The target for Ga7InSe4S4 (Cm) is a transverse strain of -0.26 %, within 0.05 %. The setting to find is the strain along [010] under uniaxial stress, and PBE+D3(BJ) calculations in GPAW 26.7.0 are used for it. Only a fixed set of settings can be run here: -2, -1, +1 and +2 %.

The search begins at -2 %, with a result of 0.45 %. We are too high at the moment. Since a crystal that is stretched in one direction usually shrinks across it, +1 % is the sensible next step. It comes out at -0.23 %. That matches -0.26 % within the tolerance, so no more runs are needed.